At which biaxial strain in the (100) plane does the density of TaCo2Rh (P4/mmm) reach 12.906 g/cm³, within 0.030 g/cm³? I answer this with PET-OMat-S calculations in UPET 0.3.1. You can choose among -3, -2, -1 and 0 %, since these are the settings at which runs can be done.

My first run, at 0 %, gives 12.837 g/cm³. With the value too low, I look at what we know: stretching a crystal usually lowers its density. This points me to -1 %, and that run gives 12.964 g/cm³. The target of 12.906 g/cm³ falls between the results of the neighbouring settings -1 % and 0 %, and neither lies within the tolerance. So I end without a match and note -1 % as the closest, with 12.964 g/cm³. Drawing a straight line between the two results, I estimate about -0.5 %.